**Finding the biaxial strain in the (110) plane that gives Ba2TiSnO6 (P4/mmm) a chosen band gap**

For Ba2TiSnO6 (P4/mmm), the task is to locate the biaxial strain in the (110) plane that gives a band gap of 2.69 eV, with a tolerance of 0.02 eV. The runs are done with PBEsol in VASP. Runs exist for -2, -1, 0, +1 and +2 % and for no other settings, so the question has to be answered on this grid.

The search begins at 0 %, where the value is 2.50 eV. This value lies below the target. One run alone does not tell us in which direction to go, so we try +1 % next and obtain 2.36 eV. The linear estimate from the last two runs is about -1.4 %. The nearest available setting is -1 %, and there the value is 2.60 eV. A linear estimate based on the last two runs places the target at roughly -1.7 %. At -2 %, the closest setting we can use, the result is 2.70 eV. This is within the tolerance of the target, so the search ends here.